Finding the biaxial strain in the plane normal to [111] at which GaSb (zinc blende) reaches a target volume per atom

The volume per atom of GaSb (zinc blende) depends on the biaxial strain in the plane normal to [111]. Using LDA in the unnamed plane-wave code, we search for the setting that brings it to 26.65 Å³, within 0.07 Å³. The setup permits calculations at -2.5, -2.08, -1.67, -1.25, -0.83, -0.42, 0, +0.42, +0.83, +1.67, +2.08 and +2.5 %, and no other values can be chosen.

We begin at 0 % and obtain 27.66 Å³.

It is known that stretching a crystal usually gives it more volume. With the present value too high, the search therefore continues with -1.67 %, and the result is 26.97 Å³.

A linear estimate from the last two runs places the target near -2.44 %. We therefore run at -2.5 %, the closest setting available, and obtain 26.63 Å³.

The result falls within the tolerance, and the search stops after three runs.